**Adjusting the share of Si replaced by Al to set the distance to the site's neighbours of ZrTiSi2Ge2 (C2)**

The target is a distance to the site's neighbours of 2.8317 Å for ZrTiSi2Ge2 (C2), with a tolerance of 0.0010 Å. We vary the share of Si replaced by Al and calculate each setting with PET-MAD-S 1.6 in UPET. Only the settings 0, 8.33, 12.5 and 25 % can be computed, and the search is restricted to these values.

The search begins at 25 %, with a result of 2.8387 Å. Because the first run already sat at the end of the range and came out too high, every remaining setting lies on one side of it. We therefore continued with 12.5 % and obtained 2.8356 Å.

We need to go further in the same direction, and 8.33 % gives 2.8319 Å. This meets the target of 2.8317 Å within the tolerance, so no further runs are needed.